Among 11 crystals of space group P3m1, we searched for one with a volume per atom of 28.49 Å³, within 0.60 Å³, calculating the volume per atom with PBEsol in SIESTA for one candidate at a time. The table below gives the known mean atomic mass of each candidate.

| candidate | mean atomic mass (u) |
|---|---|
| ZnCuTe2 | 96.03 |
| InBAsN | 53.64 |
| MgZn5Te6 | 93.07 |
| WSiC2 | 58.99 |
| Zn4Hg4Te5S3 | 112.38 |
| Ti3Cu5Mo2 | 65.32 |
| Ga3SbP2 | 65.48 |
| HfTiC2 | 62.59 |
| GaInAsP | 72.61 |
| In3AsN2 | 74.57 |
| Al5InSb4As2 | 73.88 |

Previous results on crystals of space group P3m1 showed the mean atomic mass and the volume per atom mostly rising together, those with a higher mean atomic mass having a larger volume per atom. This guided the search.

First, 23.16 Å³ was obtained for Ga3SbP2. Since the value fell short of the target, the next candidate was chosen with a higher mean atomic mass. The calculation for In3AsN2 (74.57 u) yielded 19.55 Å³. The value for In3AsN2 did not follow the rule of thumb and lay further from the target. The mean atomic mass alone thus did not decide the outcome, and the search proceeded. To raise the result, we selected ZnCuTe2, whose mean atomic mass of 96.03 u was higher, and obtained 26.82 Å³. As the result was too low, Zn4Hg4Te5S3 followed, with a higher mean atomic mass of 112.38 u. It gave 28.21 Å³. The result met the target of 28.49 Å³ within the tolerance, and this crystal was taken as the one sought.